**MgS (rock salt): lattice parameter a against pressure**

For MgS (rock salt), the lattice parameter a depends on the pressure. Using PBE in Quantum ESPRESSO, we search for the pressure that gives 5.126 Å, within 0.009 Å. Consider only 0, 2.5, 5 and 10 GPa, since runs at any other setting are not possible here.

The run at 0 GPa returns 5.227 Å.

With the value too high, the next setting is chosen on the side indicated by the fact that pressure usually shortens the lattice parameters. This is 5 GPa, and the result is 5.125 Å.

The value is accepted. In total, two runs were made.

An interpolation between the calculated points places an exact 5.126 Å at roughly 4.95 GPa.